We seek, among 11 crystals of space group P6/mmm that contain silicon, a crystal with a density of states near the Fermi level of 0.40 states/eV per atom. A deviation of 0.01 states/eV per atom is accepted. Each candidate is calculated separately with r2SCAN, using VASP 6.6.1.

The volume per atom of each candidate is known from earlier calculations. The values are listed below.

```json
[
  {"candidate": "Si2Sn", "volume per atom (Å³)": 20.26},
  {"candidate": "SrSi2", "volume per atom (Å³)": 22.69},
  {"candidate": "LuSi2", "volume per atom (Å³)": 18.01},
  {"candidate": "ThSi2", "volume per atom (Å³)": 20.40},
  {"candidate": "SiSb", "volume per atom (Å³)": 22.62},
  {"candidate": "LaSi2", "volume per atom (Å³)": 21.63},
  {"candidate": "BaSi2", "volume per atom (Å³)": 25.00},
  {"candidate": "WSi2", "volume per atom (Å³)": 13.71},
  {"candidate": "LaIr3Si2", "volume per atom (Å³)": 16.84},
  {"candidate": "CaSi2", "volume per atom (Å³)": 20.34},
  {"candidate": "HfSi2", "volume per atom (Å³)": 16.12}
]
```

Among crystals of space group P6/mmm that contain silicon, a larger volume per atom mostly goes with a higher density of states near the Fermi level. We use this to guide the search.

The first candidate is LaSi2. Its density of states near the Fermi level comes out as 0.70 states/eV per atom. This is too high. The next candidate should have a smaller volume per atom. We take WSi2, with a volume per atom of 13.71 Å³. It gives 0.40 states/eV per atom. With this result the target is met. The search ends here.